Which of 13 crystals of space group I4mm has a density of 9.277 g/cm³, within 0.200 g/cm³, is examined here with r2SCAN+rVV10 in VASP, the density being calculated for one candidate at a time. For all candidates the mean atomic mass is available beforehand, as given below.

\begin{tabular}{lr}
\hline
candidate & mean atomic mass (u) \\
\hline
ZrWO5 & 51 \\
TaSbO5 & 55 \\
CaLaAlO4 & 39 \\
ZrTiAl6 & 38 \\
LaIrGe3 & 110 \\
LaFeGe3 & 83 \\
YScInN3 & 48 \\
WSnO5 & 55 \\
LaAlPbO4 & 62 \\
TiTaNb5N7 & 57 \\
SrLaAlO4 & 45 \\
BaLaAlO4 & 52 \\
GeSnO2 & 56 \\
\hline
\end{tabular}

Earlier results for crystals of space group I4mm show that those with a higher mean atomic mass mostly have a higher density. This trend was used to guide the choice of candidates. For YScInN3, the first crystal calculated, the density comes out as 6.220 g/cm³. To raise the result, a crystal with a higher mean atomic mass is selected: LaFeGe3 (83 u). Its calculation yields 7.355 g/cm³. This result is too low, so a crystal with a higher mean atomic mass is taken next: LaIrGe3, with a mean atomic mass of 110 u. It gives 9.172 g/cm³. The target of 9.277 g/cm³ is reached within the tolerance, and the search was completed after three runs with this crystal.